# A worked search: maximum atomic spin moment across crystals that contain chromium

Our question: which of 10 crystals that contain chromium has a maximum atomic spin moment of 2.45 μB, within 0.07 μB? We calculate the maximum atomic spin moment for one candidate at a time, with PBE in Quantum ESPRESSO 7.5.

We already know the volume per atom of every candidate from earlier calculations. Here they are.

```
candidate   structure  volume per atom (Å³)
Cr2CdSe4       spinel                  22.9
V3CrO6             R3                   9.9
CrFePd2P2       P-62m                  13.8
CrFeNi2          Pmmm                  11.3
Rb2CrAgF6       Fm-3m                  16.8
CrInO3            R3c                  11.3
Cr2CuSe4       spinel                  20.1
BaSrCrBiO6      F-43m                  14.6
CrWO6          P4/mmm                  13.1
TaCrN2         P4/mmm                  10.0
```

Among crystals that contain chromium, a larger volume per atom mostly goes with a larger maximum atomic spin moment. This guides our choice.

1. Candidate one is Cr2CuSe4, with a result of 2.72 μB.
2. Since the value exceeds the target, the next candidate should have a smaller volume per atom. This is Rb2CrAgF6, at 16.8 Å³, which yields 2.40 μB.

So this is the crystal that matches the target of 2.45 μB. The search ends.